A search for band gap among crystals of space group P1 that contain nitrogen

Among 11 crystals of space group P1 that contain nitrogen, which one reaches a band gap of 1.56 eV, within 0.20 eV? Calculations with HSE06 in VASP go through them one at a time. Before these calculations, the crystal structures were relaxed with PBEsol.

Each candidate's mean atomic mass is already available. Here they are.

```
candidate     mean atomic mass (u)
Al3GaB2N6                       21
Zr2HfSi3N8                      40
TiSi2GeN4O2                     26
SiGe2PbN4O2                     47
Al3InB2N6                       25
AlGaIn2N4                       48
Sc2Al2GaInN6                    34
YSc2AlN4                        33
SiGe3N4O2                       33
Si3GeN4O2                       24
ScAl3B2N6                       19
```

For crystals of space group P1 that contain nitrogen, earlier data suggest the mean atomic mass and the band gap mostly move in opposite directions: a higher mean atomic mass usually means a smaller band gap. This steers the search.

For the first candidate, SiGe2PbN4O2, the calculated band gap is 2.91 eV.

That is too high, so a crystal with a higher mean atomic mass is next: AlGaIn2N4, whose mean atomic mass is 48 u. It gives 1.66 eV.

This crystal meets the target, so the search is done.